Finding the biaxial strain in the (001) plane that gives InF3 (ReO3 type) the wanted mean nearest-neighbour distance

At which biaxial strain in the (001) plane does the mean nearest-neighbour distance of InF3 (ReO3 type) reach 2.016 Å, within 0.003 Å? To answer this, we ran r2SCAN calculations in GPAW. The available runs cover -3.6, -2.4, -1.2 and 0 %, and nothing in between or beyond.

The search begins at 0 %, with a result of 2.069 Å. So far the result is too high. We know that stretching a crystal usually moves its atoms apart, so the search moves to -1.2 %. That run gives 2.052 Å. Going by a straight line through the last two runs, the target should be at about -3.7 %. Running at the nearest setting, -3.6 %, gives 2.018 Å. That is within the tolerance, so the search stops here.